Finding the pressure that gives ZrHf2SnO8 (Cmmm) the wanted effective hole mass

The question was at which pressure the effective hole mass of ZrHf2SnO8 (Cmmm) reached 1.896 mₑ, within 0.002 mₑ. I answered it with calculations using PBE in VASP. The calculations could only be run at 0, 1.5, 3 and 6 GPa.

The first run, at 0 GPa, gave 1.933 mₑ.

The result from the first run, made at an end setting, was too high. Because no setting existed past that end, the search could only continue in one direction, and 1.5 GPa gave 1.895 mₑ.

That matched the target of 1.896 mₑ within the tolerance, so I stopped.